**The biaxial strain in the (110) plane at which Ti3Cu (Cu3Au type) attains a chosen strain normal to the plane**

Using CP2K with LDA, we looked for the biaxial strain in the (110) plane at which Ti3Cu (Cu3Au type) attains a strain normal to the plane of 1.671 %, accepting results within 0.200 %. Runs are available at -1, -0.5, +0.5 and +1 % and at no other settings.

A first run at -0.5 % returns 0.850 %.

The value so far is too low. Since a crystal that is stretched in a plane usually gets thinner across it, the next run moved to -1 %, which gave 1.640 %. The result falls within the tolerance, so this setting is the one we keep.